## A target ionisation energy among films that contain aluminium

Suppose we want a crystal with an ionisation energy of 5.65 eV, give or take 0.09 eV, among 9 films that contain aluminium. We calculate the ionisation energy of the candidates one by one with AM05, using Quantum ESPRESSO. Before these calculations, the structures had been relaxed with another method, PBE. The table below lists the band gap for each candidate, taken from earlier calculations.

| candidate | crystal structure | film | band gap (eV) |
|---|---|---|---|
| ScAlInN3(001) | – | 13 Å, In at the surface | 0.254 |
| Al6As5P(10-10) | P31m | 6.0 Å | 1.011 |
| Al2GaAs2P(010) | Cm | 4.0 Å | 1.916 |
| Al2InAs2P(100) | Imm2 | 8.2 Å | 1.200 |
| Sc2AlN3(001) | Immm | 18.5 Å | 0.628 |
| Al5As3P2(110) | – | 10 Å, P at the surface | 0.787 |
| AlAs(110) | – | 10 Å, As at the surface | 0.780 |
| AlP(10-10) | wurtzite | 10.1 Å | 1.777 |
| Al5Sb2As3(110) | – | 10 Å, Sb at the surface | 0.265 |

Our choice was guided by earlier results for films that contain aluminium, which show that those with a larger band gap mostly also have a higher ionisation energy.

Our first choice is Al6As5P(10-10), with a calculated ionisation energy of 5.44 eV. We need to bring the value up, so the next crystal should have a larger band gap. We pick Al2InAs2P(100) (1.200 eV) and get 5.24 eV. With Al2InAs2P(100), the value went the wrong way, contrary to what the rule of thumb suggests. Evidently the band gap alone does not decide the outcome. We carry on. Since we are below the target, we look for a larger band gap. For AlP(10-10) it is 1.777 eV, and the result is 5.62 eV. So this is the crystal that was sought, and the search ends at this point.